## The lattice parameter b of SrCuO2 (Cmcm) and the share of O replaced by P that delivers it

The question is simple: for which share of O replaced by P does the lattice parameter b of SrCuO2 (Cmcm) come to 16.5724 Å, within a margin of 0.0400 Å? Calculations with PBE in VASP 6.6.1 supply the answer. The choice is limited, as the calculations can be carried out only at 0, 6.25, 12.5 and 25 %.

The first run, at 12.5 %, gives 16.6648 Å.

This is above the target, but one run alone cannot say in which direction to move. A second run at 6.25 % gives 16.4488 Å. No setting meets the target of 16.5724 Å. It lies between the values for the adjacent settings 6.25 % and 12.5 %, and both fall outside the tolerance. 12.5 % comes closest, with 16.6648 Å. A simple linear interpolation puts the crossing point at around 9.8 %.